Films with (110) faces: locating a crystal with a chosen maximum atomic spin moment

We search 9 films with (110) faces for a maximum atomic spin moment of 3.2 μB. The tolerance is 0.1 μB. Candidates are calculated one after the other with vdW-DF-cx in SIESTA 5.4.2. We used structures relaxed with PBEsol. For each candidate, the density of states near the Fermi level is known from earlier calculations. The values are as follows.

```
candidate       crystal structure                    film  DOS within 0.2 eV of the Fermi level (states/eV per atom)
Fe3Ni5Cu2(110)                  –  9 Å, Cu at the surface                                                      0.758
InCo(110)               CsCl type                   8.7 Å                                                      1.077
Mn2CoGe(110)                F-43m                   4.0 Å                                                      0.771
MnGaCo2(110)              Heusler                   6.0 Å                                                      1.018
MnAlFe2(110)              Heusler                   6.0 Å                                                      1.653
Fe3Ni5Ru2(110)                  –  9 Å, Ru at the surface                                                      1.486
FeNi(110)                       –  9 Å, Fe at the surface                                                      0.841
Fe3Co2Ni5(110)                  –  9 Å, Co at the surface                                                      1.028
Al2FeIr(110)              Heusler                   8.3 Å                                                      0.900
```

This trend holds for films with (110) faces in earlier results: a higher density of states near the Fermi level mostly means a smaller maximum atomic spin moment. It guides the next choice.

A first calculation, for Mn2CoGe(110), gives 3.8 μB.

Too high, so a crystal with a higher density of states near the Fermi level is tried: MnGaCo2(110), at 1.018 states/eV per atom, which gives 3.2 μB.

This is the crystal sought. In total, two runs were made.